### ZrHf2Ti2S10 (single layer): the band gap as a function of the strain along the line at right angles to a shortest lattice vector under uniaxial stress

At which strain along the line at right angles to a shortest lattice vector under uniaxial stress does the band gap of ZrHf2Ti2S10 (single layer) reach 0.528 eV, within 0.001 eV? Calculations with PBEsol in VASP 6.6.1 are used to find out. Results can be obtained at -1, -0.5, 0, +0.5 and +1 %, but not at intermediate settings.

The search begins at 0 %, which gives 0.523 eV. A second point is needed, as the first is too low and says nothing about the trend. At +0.5 % the value is 0.525 eV. By a linear estimate from the two most recent runs, the target lies at about +1.25 %. At +1 %, the nearest available setting, the result is 0.528 eV. The search ends here, after three runs. The result is within the tolerance.